In this exercise, the formation energy of 11 crystals that contain nickel is calculated candidate by candidate with PBEsol in CP2K, until one is found at -0.6548 eV/atom within 0.0200 eV/atom.

The known values of the mean atomic mass for the candidates are given in the following table.

```
candidate    structure  mean atomic mass (u)
Ti5Nb2NiSi8         Pm                    44
Ni3Sn4            C2/m                    93
CoNi2Pd3Si3      I-4m2                    64
AlNi4Ge3         Im-3m                    60
HfVNi2          P4/mmm                    87
Ni4BiAs3P4          P1                    66
Ti2Ni2Si3Ge         Pm                    46
Zr2Ni2Si3Ge         Pm                    57
Ni2ReSi        Heusler                    83
Hf2Ni2Si3Ge         Pm                    79
CoNi4Pt3Si8         Cm                    69
```

Among crystals that contain nickel, a higher mean atomic mass has mostly gone together with a higher formation energy in earlier results. We use this tendency to choose among the candidates. Starting with AlNi4Ge3, we obtain -0.1999 eV/atom. Since the value is too high, the next candidate should have a lower mean atomic mass. We choose Ti5Nb2NiSi8 (44 u), which gives -0.6618 eV/atom. The value is within the tolerance of the target, and this crystal is the one sought.